One of 11 crystals of the CsCl type is to be found whose volume per atom is 20.15 Å³, to within 0.80 Å³. PBE calculations in VASP treat one candidate at a time. Already known for every candidate is its mean atomic mass:

```
candidate	mean atomic mass (u)
LaSc	92
BeNi	34
RuSi	65
YbB	92
LiSm	79
GaH	35
MnSi	42
SmNb	122
NaB	17
YNb	91
CsBr	106
```

In earlier results for crystals of the CsCl type, mean atomic masses and volumes per atom mostly rise together. A higher mean atomic mass thus suggests a larger volume per atom. The first candidate is BeNi. Its volume per atom comes out as 8.90 Å³. Too low, so next a crystal with a higher mean atomic mass: LiSm, at 79 u. It gives 27.09 Å³. A straight line through the last two results puts the target at a mean atomic mass of about 62 u. Of those left, RuSi (65 u) is nearest and gives 12.65 Å³. After three runs, the search ends without a match. The results so far and the rule that guided the search put the wanted mean atomic mass between 65 u and 79 u, but no untried candidate falls in that range. The closest result was that of LiSm, at 27.09 Å³.